It was to be found which of 12 crystals that contain indium reaches a band gap of 1.89 eV, within 0.07 eV. For this, the candidates were calculated one at a time with r2SCAN, using GPAW 26.7.0. The calculations were done on structures that had previously been relaxed with PBEsol.

Below, each candidate is given with its mean atomic mass, which was known in advance.

| candidate | mean atomic mass (u) |
|---|---|
| ZrInCu2 (Heusler) | 83 |
| GaInP2 (I-42d) | 62 |
| In3CuAs2Se2 (P-4m2) | 89 |
| InAlN2 (Cm) | 42 |
| AlInAs2 (P-4m2) | 73 |
| AlInAsP (Pmm2) | 62 |
| GaIn3N4 (Pm) | 59 |
| Al3Ga4InP8 (Pm) | 45 |
| GaIn2As2P (P3m1) | 80 |
| Al2GaInP4 (Cm) | 45 |
| Al2GaIn2P5 (Cm) | 51 |
| Ga2InAs3 (I-4m2) | 80 |

Among crystals that contain indium, earlier results indicate that the band gap is mostly smaller where the mean atomic mass is higher. This served as a guide in the search. The first calculation was done for ZrInCu2 and gave a band gap of 0.00 eV. Too low a result was obtained, and the next candidate, InAlN2, was picked for its lower mean atomic mass of 42 u. Its result is 1.94 eV. This lies within the tolerance, and the search was stopped after two runs, with this crystal as the result.